To find which of 13 crystals of space group Cm reaches a minimum direct gap of 4.43 eV (within 0.20 eV), I calculated candidates one after the other using PBE0 in VASP. All structures had been relaxed beforehand with PBEsol. For guidance I had the mean atomic mass of all candidates already, as in this table.

\begin{tabular}{lr}
\hline
candidate & mean atomic mass (u) \\
\hline
AlIn2AsP2 & 65.58 \\
YScAl4N6 & 27.15 \\
ScAlGaInO6 & 35.25 \\
Ga7SbAs2P4 & 63.11 \\
GaAlP2 & 39.66 \\
In7As3P4 & 82.31 \\
In7SbAs2P4 & 85.66 \\
Al2AsP & 39.96 \\
Al7SbAs2P4 & 41.74 \\
ScAl4GaN6 & 25.55 \\
Al6SbAsP4 & 40.21 \\
HfSiN2O & 50.12 \\
In6SbAsP4 & 84.12 \\
\hline
\end{tabular}

For crystals of space group Cm, previous results suggest that the mean atomic mass and the minimum direct gap mostly move in opposite directions. Candidates with a higher mean atomic mass should therefore have a smaller minimum direct gap, and I chose on that basis. AlIn2AsP2 came first and gave 2.48 eV. With the result too low, GaAlP2 came next because of its lower mean atomic mass (39.66 u). It gave 3.35 eV. That is too low, so the next candidate needed a lower mean atomic mass: ScAl4GaN6, with 25.55 u. It gave 5.66 eV. The last two results, joined by a straight line, point to a mean atomic mass of about 33.06 u. Among those left, ScAlGaInO6 is closest with 35.25 u. Its result was 5.45 eV. The search has come to an end without a match. Going by the results so far and the rule that guided the search, the crystal we want should have a mean atomic mass between 35.25 u and 39.66 u, but none of the untried candidates falls in that range. The closest I got was ScAlGaInO6, at 5.45 eV.